## Finding the share of Al replaced by Sn that gives Al4CuPt3 (R3) a chosen distance to the site's neighbours

For Al4CuPt3 (R3), a distance to the site's neighbours of 2.750 Å is targeted, with a tolerance of 0.008 Å. The share of Al replaced by Sn is varied, and each setting is calculated with PBEsol in the unnamed plane-wave code. The available runs cover the settings 0, 6.25, 12.5 and 25 %. No other setting can be run.

A first calculation is made at 0 %. It yields 2.593 Å. The first run was made at an extreme setting. Its result was too low. This left only the settings on one side as candidates. The next choice was 6.25 %, which gave 2.702 Å. The change was in the right direction but insufficient. The search continues at 12.5 %, which yields 2.704 Å. The last step went the right way but not far enough. The next run is at 25 %, further on. It gives 2.746 Å. This value is within the tolerance. The search ends after four runs.